This section determines the share of Ag replaced by In at which YAg (CsCl type) attains a density of 6.985 g/cm³, within 0.020 g/cm³, using LDA calculations carried out in GPAW 26.7.0. Calculations are available at 0, 33.3, 66.7 and 100 % and at no other settings.

At 100 %, the starting point, the result is 6.927 g/cm³. Since the first run sat at a limit of the range and undershot, the remaining candidates all lie on one side. Of these, 33.3 % comes next, with a result of 7.219 g/cm³. The target lies between the results at 33.3 % and 100 %, so the next run is at 66.7 %, between the two. It gives 6.992 g/cm³. Here the result agrees with the target of 6.985 g/cm³ to within the tolerance, and the search closes after three runs. By interpolation between the runs, a value of exactly 6.985 g/cm³ lies at about 70.3 %.

In the table below, the runs are listed once more, in the order in which they were performed.

```
share replaced (%)  density (g/cm³)
100                           6.927
33.3                          7.219
66.7                          6.992
```